Crystals that contain bismuth: locating a target formation energy

Among 11 crystals that contain bismuth, the one sought has a formation energy of -0.726 eV/atom, allowing 0.080 eV/atom. Its formation energy is obtained candidate by candidate with SevenNet-l3i5 in SevenNet 0.13.0.

Below, the volume per atom of each candidate is given as found in earlier calculations.

| candidate | volume per atom (Å³) |
|---|---|
| Tl3BiSe3 (R3m) | 32.924 |
| InBiO2 (P6_3/mmc) | 19.720 |
| NbBiO5 (Cc) | 13.542 |
| InPd6BBi (P-6) | 16.108 |
| LiAgBi2O6 (R3) | 14.143 |
| InBiF4 (Cmmm) | 21.738 |
| TlPd6BBi (P-6) | 16.361 |
| InBi (zinc blende) | 40.328 |
| Sc2AlBiO6 (R3) | 11.892 |
| GaBiO3 (R3c) | 12.539 |
| Sr2Ti2Bi2OF2 (I4/mmm) | 20.803 |

In earlier results for crystals that contain bismuth, crystals whose volume per atom is larger mostly had a higher formation energy. The search follows this rule within the family.

For InPd6BBi, the first candidate, the calculation gives -0.282 eV/atom. With the result too high, Sc2AlBiO6 is chosen for its smaller volume per atom of 11.892 Å³. It returns -2.756 eV/atom. The value is below the target. A candidate with a larger volume per atom, LiAgBi2O6 at 14.143 Å³, gives -0.889 eV/atom. After three runs, the search ends without a match. The guiding rule and the values obtained place the volume per atom of the wanted crystal between 14.143 Å³ and 16.108 Å³, yet no candidate left untried has a value in this interval. Closest was LiAgBi2O6, with -0.889 eV/atom.